Which of 9 crystals of space group Imma that contain carbon has a formation energy of −0.419 eV/atom (tolerance 0.060 eV/atom)? Candidates are evaluated sequentially with PET-OMat-S in UPET. Earlier calculations give the mean nearest-neighbour distance of each candidate:

\begin{tabular}{lr}
\hline
candidate & mean nearest-neighbour distance (Å) \\
\hline
NbVC2 & 2.15 \\
ZrHfC2 & 2.33 \\
Si5C2 & 1.89 \\
Hf2CN & 2.29 \\
TiTaC2 & 2.20 \\
Nb2CN & 2.19 \\
TiNbC2 & 2.20 \\
SiGeC & 2.04 \\
Si2C & 1.83 \\
\hline
\end{tabular}

For crystals of space group Imma that contain carbon, a lower formation energy is mostly found together with a larger mean nearest-neighbour distance, according to earlier results. Candidates are chosen accordingly.

Starting with Nb2CN, the formation energy is −0.764 eV/atom. The value falls short of the target. NbVC2, whose mean nearest-neighbour distance is smaller at 2.15 Å, is calculated next. It gives −0.435 eV/atom. This crystal is therefore identified as the one sought, and no further candidates are examined.